**Selecting from crystals that contain lanthanum by elastic constant C11**

Among 10 crystals that contain lanthanum, one with an elastic constant C11 of 38 GPa, within 9 GPa, is sought. Candidates are calculated one at a time with PET-OMAD-S in UPET 0.3.1.

Earlier calculations supply the mean nearest-neighbour distance for all candidates, which are listed here.

| candidate | mean nearest-neighbour distance (Å) |
|---|---|
| LaAuSb2 (P4/nmm) | 3.0341 |
| LaCl3 (P6_3/m) | 2.9594 |
| LaHfN2 (R-3m) | 2.3398 |
| BaLaSi4 (P6/mmm) | 2.6955 |
| LaIrSi3 (I4mm) | 2.5194 |
| LaVO4 (I4_1/amd) | 1.8381 |
| LaB6 (Pm-3m) | 1.8620 |
| LaCd (CsCl type) | 3.3538 |
| La3C2I (P-3m1) | 2.7501 |
| CsLaSe2 (R-3m) | 3.1694 |

Among crystals that contain lanthanum, a larger mean nearest-neighbour distance mostly goes with a lower elastic constant C11, according to earlier results. The choice of candidate follows this.

1. The first candidate is LaB6, and its elastic constant C11 comes out as 279 GPa.
2. Since the value is too high, CsLaSe2 follows, with its larger mean nearest-neighbour distance of 3.1694 Å. The result is 51 GPa.
3. The last two results, joined by a straight line, suggest a mean nearest-neighbour distance of about 3.2439 Å. Among the remaining crystals, LaCd at 3.3538 Å is closest. It gives 38 GPa.

This crystal meets the target within the tolerance, which ends the search.